Target: an electronic permittivity of 3.97, within 0.10. The candidates are 9 crystals that contain zinc. Their electronic permittivity is calculated one by one with HLE16 in VASP 6.6.1. The structures used here come from an earlier relaxation with r2SCAN. The band gap of every candidate is known from earlier calculations. It is listed below.

| candidate | band gap (eV) |
|---|---|
| ZnTe (zinc blende) | 2.119 |
| Mg3ZnTe4 (P-43m) | 2.833 |
| Ba2ZnWO6 (Fm-3m) | 3.021 |
| ZnSe (zinc blende) | 2.620 |
| ZnGeP2 (I-42d) | 1.824 |
| Mg3ZnS4 (P-43m) | 4.469 |
| Mg3ZnSe4 (P-43m) | 3.472 |
| Zn3CdSeS3 (P3m1) | 2.789 |
| Sr2ZnWO6 (I4/m) | 3.159 |

Among crystals that contain zinc, a larger band gap mostly goes with a lower electronic permittivity. Earlier results show this. The choice of candidate follows from it. The search starts with ZnGeP2. The result is 9.02. The result is above the target. So a crystal with a larger band gap comes next: Mg3ZnS4, at 4.469 eV. It yields 3.50. The result is below the target. So a crystal with a smaller band gap comes next: Mg3ZnSe4, at 3.472 eV. It yields 3.98. This crystal is the one sought. The search ends.